The aim here is to find at which biaxial strain in the (0001) plane the band gap of YScAlN3 (P3m1) comes to 0.92 eV, within 0.01 eV. I answer this with G0W0@PBE calculations in ABINIT. I took the crystal structures from earlier relaxations performed with PBEsol. Calculations can be carried out only at the following settings: -3, -2, -1 and 0 %.

The initial calculation at 0 % resulted in 1.01 eV.
Starting from an extreme setting gave a value that was too high. With every remaining setting on one side, -1 % was tried next, and the result was 0.97 eV.
The last two runs, joined by a straight line, point to about -2.2 %. At -2 %, the closest available setting, I obtained 0.92 eV.
This lies within the tolerance around the target of 0.92 eV, so I ended the search after three runs.